The target is a band gap of 1.0 eV, within 0.1 eV. There are 9 crystals of space group Cm that contain sulfur to choose from. Each is calculated in turn with PBE in GPAW. Before these calculations, the structures had been relaxed with PBEsol. For each candidate, the known mean atomic mass is shown in the table.

| candidate | mean atomic mass (u) |
|---|---|
| Sc2Sb2Te3S3 | 81.2 |
| Al2GaInS6 | 43.1 |
| Cd6TeSe2S3 | 88.0 |
| Zn5SeS4 | 53.4 |
| In2Sb2Te3S3 | 95.2 |
| HgPb5Te5S | 158.9 |
| Zn8TeSeS6 | 57.6 |
| Ge3PbS4 | 69.2 |
| Cd4Se3S | 89.8 |

Earlier results for crystals of space group Cm that contain sulfur show a trend. Those with a higher mean atomic mass mostly have a smaller band gap. We use this to guide the choice.

The first candidate is Cd4Se3S. Its band gap comes out at 0.7 eV. Since the value is too low, we move to a lower mean atomic mass. The candidate is Ge3PbS4 (69.2 u), which gives 0.5 eV. Against the rule of thumb, Ge3PbS4 gives a value further from the target. The mean atomic mass does not tell the whole story. We continue. Since the value is too low, we move to a lower mean atomic mass. The candidate is Al2GaInS6 (43.1 u), which gives 1.5 eV. A straight line through the last two points suggests a mean atomic mass of about 56.2 u. The candidate left that comes nearest is Zn8TeSeS6, with 57.6 u. It gives 1.0 eV. This matches the target of 1.0 eV. The search stops with this crystal.